# A search for elastic constant C13 among crystals that contain selenium

The aim is to find, among 10 crystals that contain selenium, one with an elastic constant C13 of 60 GPa, give or take 1 GPa. Candidates are calculated one by one with PBE+D3 in SIESTA. For every candidate, earlier calculations provide the mean nearest-neighbour distance, listed below.

```json
[
  {"candidate": "Sb2TeSeS (R3m)", "mean nearest-neighbour distance (Å)": 2.899},
  {"candidate": "ZnCdSeS (P3m1)", "mean nearest-neighbour distance (Å)": 2.445},
  {"candidate": "Ca3Se2S (P-6m2)", "mean nearest-neighbour distance (Å)": 2.909},
  {"candidate": "Mg2SeS (R3m)", "mean nearest-neighbour distance (Å)": 2.492},
  {"candidate": "Li2Ag2TeSe (P4mm)", "mean nearest-neighbour distance (Å)": 2.744},
  {"candidate": "ZnCu2GeSe4 (I-42m)", "mean nearest-neighbour distance (Å)": 2.414},
  {"candidate": "Zn2TeSe (P3m1)", "mean nearest-neighbour distance (Å)": 2.530},
  {"candidate": "MgZnSe2 (R3m)", "mean nearest-neighbour distance (Å)": 2.502},
  {"candidate": "Ba3Se2S (P-6m2)", "mean nearest-neighbour distance (Å)": 3.248},
  {"candidate": "GaInSe2 (R3m)", "mean nearest-neighbour distance (Å)": 2.595}
]
```

Previous results for crystals that contain selenium point to a simple pattern. Where the mean nearest-neighbour distance is larger, the elastic constant C13 is mostly lower, and the search follows that.

The first candidate is Sb2TeSeS, with an elastic constant C13 of 24 GPa. Below target. Next is ZnCu2GeSe4, chosen for its smaller mean nearest-neighbour distance (2.414 Å), and it gives 61 GPa. This crystal meets the target, so the search is done.